The task is to find, among 16 crystals that contain zinc, one with a longitudinal speed of sound of 6.18 km/s to within 0.10 km/s. Candidates are calculated one by one with SevenNet-l3i5 in SevenNet 0.13.0. For all candidates the mean atomic mass is available in advance:

| candidate | structure | mean atomic mass (u) |
|---|---|---|
| Zn4CdSnO6 | Cm | 49.1 |
| MgZn2CdO4 | Pm | 41.4 |
| MgZn5O6 | Cm | 37.3 |
| Zn3Cu2O5 | R3m | 40.3 |
| Zn4Te3Se | P3m1 | 90.4 |
| Mg2Zn5CdO8 | Pm | 38.5 |
| MgZnAl4O8 | Cm | 23.3 |
| Mn2ZnCdO4 | P4/mmm | 44.0 |
| Zn3Cu2O5 | Imm2 | 40.3 |
| ZnBeS2 | I-42d | 34.6 |
| Zn3Si2GeP6 | P31m | 42.6 |
| ZnCu2SiO4 | P-3m1 | 35.6 |
| TaNb3Zn2Ge4Sb2 | I4mm | 93.7 |
| ZnAlInO4 | Imma | 38.7 |
| ZnCu2GeTe2Se2 | P1 | 84.8 |
| MgZnSi2O6 | Cm | 24.2 |

For crystals that contain zinc, earlier calculations indicate that the longitudinal speed of sound is mostly lower where the mean atomic mass is higher. The selection of candidates follows this trend.

Starting with MgZn2CdO4, one obtains 5.53 km/s. The value lies below the target, so ZnBeS2, whose mean atomic mass of 34.6 u is lower, is calculated next, giving 6.19 km/s. That result is within the tolerance, and this crystal is therefore the one sought.